## Finding the strain along [110] under uniaxial stress that gives SiO2 (rutile) a chosen band gap

This entry seeks the strain along [110] under uniaxial stress at which SiO2 (rutile) has a band gap of 4.91 eV. A deviation of 0.02 eV is accepted. The runs use PBE in VASP 6.6.1. The permitted settings are -1.2, 0, +1.2 and +2.4 %. Runs at other settings are not possible.

Run one is at 0 %. It gives 5.01 eV.
The target is lower. With one run only, the way to go is unclear. The next run is at −1.2 %. It gives 5.11 eV.
Drawing a straight line through the last two results gives about +1.2 %. The closest setting available is +1.2 %. It yields 4.91 eV.
This is close enough to the target. No further runs are needed.